### Pressure and the lattice parameter a of WSiO5 (I4mm): locating a target value

Exercise: at which pressure does the lattice parameter a of WSiO5 (I4mm) reach 4.8986 Å, within 0.0010 Å? We answer this with calculations using PET-OMAD-S in UPET 0.3.1. Only the following settings can be computed: 0, 1.5, 3 and 6 GPa.

The first setting is 3 GPa. The value there is 4.9108 Å.

We have a value that is too high. It is known that pressure usually shortens the lattice parameters. This points to 6 GPa as the next setting. That run gives 4.8990 Å. The result lies within the tolerance. We are done after two runs.